### Searching among crystals that contain lutetium for a crystal with a chosen mean nearest-neighbour distance

Calculations at the OFR2 level in VASP are used here to find, one by one, which of 9 crystals that contain lutetium has a mean nearest-neighbour distance of 2.7808 Å, within 0.0400 Å. Below, each candidate is listed with its known mean atomic mass.

```
candidate	structure	mean atomic mass (u)
Lu3Sb2S	P-3m1	133.4
LuYAl2O6	P4/mmm	41.4
LuTe	WC type	151.3
Lu4GeSnTe2	I-4	143.3
Lu2SnTe	I-42d	149.1
LaLuAl2O6	P4/mmm	46.4
LuPd2Sn	Heusler	126.6
LuAl2BiO6	P4/mmm	53.4
Lu2GeTe	I-42d	137.5
```

Guiding the choice is a rule from earlier results for crystals that contain lutetium: a higher mean atomic mass mostly comes with a larger mean nearest-neighbour distance. Starting with Lu2SnTe, the calculation gives 2.8906 Å. Too high. Next is Lu2GeTe, whose mean atomic mass of 137.5 u is lower, with a result of 2.7556 Å. Being within the tolerance, this crystal concludes the search.